Among 10 crystals that contain mercury, we look for one with an isotopically pure lattice thermal conductivity at 300 K of 1.8 W/(m K), to within 0.1 W/(m K). Candidates are calculated one after another with PBEsol in VASP.

Previous calculations provide the Debye temperature of all candidates. They are collected in the following table.

```
candidate	structure	elastic Debye temperature (K)
Al2HgTe4	I-4	182.22
CdHgS2	P-4m2	187.20
K2HgO2	I4/mmm	215.73
Ga2HgS4	I-4	252.01
Rb2HgO2	I4/mmm	172.15
Hg4TeS3	P-43m	148.82
K4HgP2	R-3m	180.59
Cs2HgO2	I4/mmm	140.42
Mg3HgSe4	P-43m	200.83
MgCdHgTe3	P3m1	154.73
```

The choice is guided by earlier results for crystals that contain mercury: in these, a higher Debye temperature mostly comes with a higher isotopically pure lattice thermal conductivity at 300 K. First candidate: K4HgP2, with 1.2 W/(m K). Too low, so a higher Debye temperature is chosen: Mg3HgSe4, at 200.83 K. Result: 3.1 W/(m K). From the last two results, a straight line places the target near a Debye temperature of 186.98 K. Nearest among those left: CdHgS2 (187.20 K). Result: 2.1 W/(m K). Fitting a straight line to the last two results gives a Debye temperature of roughly 183.11 K. Of those left, Al2HgTe4 (182.22 K) is nearest, and its value is 1.8 W/(m K). The result is within the tolerance, so this is the crystal that was looked for.